Here the question is which of 10 crystals of space group I4/mmm gives an effective hole mass of 2.0 mₑ. A deviation of 0.1 mₑ is allowed. The effective hole mass is calculated candidate by candidate, using GLLB-SC in GPAW 26.7.0. The structures came from an earlier relaxation. That relaxation used r2SCAN.

For each candidate, the band gap has already been calculated. The values are collected below.

| candidate | band gap (eV) |
|---|---|
| Sc2GaN3 | 1.94 |
| SrSe2 | 1.65 |
| SrS2 | 3.10 |
| Sr2SnO4 | 5.52 |
| Bi2Cl5F | 2.68 |
| Sr2TiO4 | 4.10 |
| CaO2 | 5.37 |
| Sr2ZrO4 | 6.23 |
| BaO2 | 5.51 |
| Al2GaN3 | 4.50 |

For crystals of space group I4/mmm, earlier results link two properties. When the band gap is larger, the effective hole mass is mostly larger. The search follows this trend.

The search begins with Sr2SnO4. The effective hole mass is 1.7 mₑ. That is too low. So the next crystal should have a larger band gap. The choice is Sr2ZrO4, with a band gap of 6.23 eV. It gives 2.0 mₑ. The value lies within the tolerance. The crystal we wanted has been found.